## Setting the change in volume per atom of CaMg2HgO4 (R3m) by varying the pressure

We search for the pressure that sets the change in volume per atom of CaMg2HgO4 (R3m) to -11.009 % within 0.400 %. Each run uses PET-OMat-S+D3(BJ) in UPET 0.3.1. Calculations are available only at 5, 10, 15 and 20 GPa.

We start at 5 GPa. This gives -3.499 %. The first run used a setting at one end of the range and gave a value that is too high. Only settings on one side remain. The next run therefore uses 10 GPa, which gives -6.362 %. The last two runs define a straight line. This line meets the target at about 18.1 GPa. We use 20 GPa, the nearest available setting, and obtain -11.152 %. With this result inside the tolerance, the search stops.

All runs are listed below in the order in which they were made.

```
pressure (GPa)  change in volume (%)
5                             -3.499
10                            -6.362
20                           -11.152
```